Which of the sheets that contain tellurium has the wanted density of states near the Fermi level

Question: which of the 9 sheets that contain tellurium reaches a density of states near the Fermi level of 0.53 states/eV per atom, within 0.01 states/eV per atom? It is answered by calculating one candidate at a time with r2SCAN+D3(BJ) in GPAW 26.7.0. From earlier calculations, the candidates have the mean nearest-neighbour distances shown in the table.

| candidate | form | mean nearest-neighbour distance (Å) |
|---|---|---|
| Ti2PTe2 | turned 180°, Te over Te | 2.5910 |
| As2TeC2 | single layer | 2.0757 |
| CuTe | 2 layers | 2.5829 |
| GeTeSe | single layer | 2.6435 |
| CdSnTeSe | 2 layers | 2.7541 |
| HfTe2 | 2 layers | 2.8809 |
| PdPtTeS | 3 layers | 2.4637 |
| SnTeS | 2 layers | 2.7239 |
| NbWTe2S2 | single layer | 2.5226 |

To choose the next candidate, use the trend seen earlier for sheets that contain tellurium: those with a larger mean nearest-neighbour distance mostly have a lower density of states near the Fermi level. First comes HfTe2. Its density of states near the Fermi level is 0.17 states/eV per atom. Too low. Next is PdPtTeS, chosen for its smaller mean nearest-neighbour distance of 2.4637 Å, and it gives 0.53 states/eV per atom. This is the crystal that was looked for, so the search ends here.